At which biaxial strain in the (110) plane does AgCl (rock salt) reach a density of 5.86 g/cm³, within 0.01 g/cm³? I worked this out with PBEsol calculations in VASP. The setup allows runs at -3, -1.5, 0, +1.5 and +3 %, but not at any other setting.

First I tried 0 % and got 5.90 g/cm³. With the current value too high, and given that stretching a crystal usually lowers its density, the sensible next step was +3 %. It produced 5.81 g/cm³. Going by a straight line through the last two points, about +1.3 % should hit the target. The nearest setting, +1.5 %, gave 5.86 g/cm³. That was close enough, so the search ended after three runs.

All of the runs above are collected here in the order I ran them.

| strain (%) | density (g/cm³) |
|---|---|
| 0 | 5.90 |
| 3 | 5.81 |
| 1.5 | 5.86 |